## Selecting from crystals of space group P2/m by degree of spin polarisation near the Fermi level

We search 8 crystals of space group P2/m for a degree of spin polarisation near the Fermi level of 51 % within 2 %, calculating each candidate separately with LDA in SIESTA. We take the crystal structures from relaxations carried out with PBEsol.

We already know the mean atomic mass of every candidate, as the following table shows.

<table>
<tr><th>candidate</th><th>mean atomic mass (u)</th></tr>
<tr><td>Fe3NiPt3Ir</td><td>125.5</td></tr>
<tr><td>MnFeNi3Pd3</td><td>75.8</td></tr>
<tr><td>Co5Ni</td><td>58.9</td></tr>
<tr><td>MnGaSe2Br</td><td>72.5</td></tr>
<tr><td>Fe3CoNiPt3</td><td>108.8</td></tr>
<tr><td>Mn3Ni2Pd</td><td>64.8</td></tr>
<tr><td>CoRh</td><td>80.9</td></tr>
<tr><td>MnFePd3Pt3</td><td>126.9</td></tr>
</table>

Earlier results for crystals of space group P2/m show that those with a higher mean atomic mass mostly have a lower degree of spin polarisation near the Fermi level. This guides the choice among the candidates.

MnGaSe2Br comes first and gives a degree of spin polarisation near the Fermi level of 20 %.

To raise the value, the next candidate is Co5Ni, with a lower mean atomic mass of 58.9 u. It gives 65 %.

The last two results, joined by a straight line, point to a mean atomic mass of about 63.1 u. Of the candidates left, Mn3Ni2Pd lies closest with 64.8 u. It gives 52 %.

With this result inside the tolerance, the search is complete.